The biaxial strain in the (0001) plane at which BN (wurtzite) reaches a target band gap

This entry records a search for the biaxial strain in the (0001) plane that brings the band gap of BN (wurtzite) to 5.16 eV, with a tolerance of 0.03 eV. Each run uses PBEsol in VASP 6.6.1. Results can only be obtained for -3, -1.5, 0, +1.5 and +3 %.

Starting at +1.5 %, the result is 5.07 eV.

The result falls short of the target, and a second point is needed to see which way to go. At -1.5 % the value is 4.79 eV.

A straight line through the last two runs reaches the target at about +2.5 %. The nearest available setting is +3 %, which gives 5.17 eV.

The result is within the tolerance, and no further runs are needed.